# Screening crystals of space group R-3m for a target minimum direct gap

My aim is a crystal among 12 crystals of space group R-3m with a minimum direct gap of 2.09 eV, give or take 0.20 eV. I run LDA (VWN) calculations in FLEUR for one candidate after another. The crystal structures used here had already been relaxed with r2SCAN before I ran these calculations.

The mean atomic mass of each candidate is already known and is listed below.

```
candidate	mean atomic mass (u)
MgZnO2	30.42
AgBiO2	87.21
InAgO2	63.67
HfSnO4	60.20
LaZnPO	62.82
Sc4InN5	36.47
Ca3ZnO4	31.20
CsLaS2	83.98
BAs	42.87
LuOF	69.99
NaScF4	23.99
Pb2TeS	143.51
```

Among crystals of space group R-3m, earlier results show that a higher mean atomic mass mostly goes with a smaller minimum direct gap. I let this guide which candidate to try.

I started with LuOF. Its minimum direct gap comes out as 4.91 eV. Since the result is too high, I moved to Pb2TeS, whose mean atomic mass is higher at 143.51 u. The result is 0.53 eV. The value is below the target. I therefore chose AgBiO2, with its lower mean atomic mass of 87.21 u, and got 1.98 eV. This crystal meets the target of 2.09 eV, and I stopped the search here.